### Mean nearest-neighbour distance of Hf (hcp) as a function of pressure

We seek the pressure that brings the mean nearest-neighbour distance of Hf (hcp) to 3.090 Å, within 0.003 Å, using PBE calculations in CP2K. Restriction: the setting is limited to 0, 1.5, 3, 4.5 and 6 GPa.

Run 1 (1.5 GPa): 3.129 Å. It is known that pressure usually brings the atoms closer together. With the value too high, the search moves to 3 GPa, which gives 3.115 Å. A straight line through the last two runs reaches the target at about 5.7 GPa. The nearest available setting is 6 GPa, which gives 3.091 Å. This is within the tolerance, and the search ends.

The runs, in order of execution:

```
pressure (GPa)	mean nearest-neighbour distance (Å)
1.5	3.129
3	3.115
6	3.091
```